**Which of the crystals that contain silver meets a set elastic constant C12**

We search 10 crystals that contain silver for one with an elastic constant C12 of 45.6 GPa, within 3.0 GPa, computing candidates one by one with PBEsol in VASP 6.6.1. Earlier calculations give the formation energy of each candidate, listed below.

| candidate | formation energy (eV/atom) |
|---|---|
| K2GaAgF6 (Fm-3m) | -2.4176 |
| Cs2TiAg2Te4 (P4_2/mcm) | -0.7179 |
| AgInTe2 (R-3m) | -0.1716 |
| LiAgTe (half-Heusler) | -0.5319 |
| HfAgSn (half-Heusler) | 0.1938 |
| ScAlAg2 (Heusler) | -0.3680 |
| InAg2Ge (Heusler) | 0.1416 |
| NiCu2Ag (P4mm) | 0.1075 |
| Ta2Ag3 (I4/mmm) | 0.2751 |
| Ca3Ag3As2P (P-62m) | -0.8050 |

The choice is guided by earlier results for crystals that contain silver: where the formation energy is higher, the elastic constant C12 is mostly higher as well.

Starting from ScAlAg2, the calculated elastic constant C12 is 98.9 GPa. With the result too high, we turn to Ca3Ag3As2P, which has a lower formation energy (-0.8050 eV/atom). Result: 43.5 GPa. That matches the target of 45.6 GPa, and the search among crystals stops here.